Question: at which pressure does the density of Mg3TeSeS (P3m1) reach 3.13 g/cm³, within 0.01 g/cm³? Calculations with PBE in GPAW 26.7.0 answer it. The set of possible settings is fixed. It consists of 0, 0.5, 1 and 2 GPa.

A first calculation at 0 GPa yields 3.10 g/cm³.

Because pressure raises the density and the current value is too low, the next setting to try is 0.5 GPa. This yields 3.13 g/cm³. This lies within the tolerance. The search ends.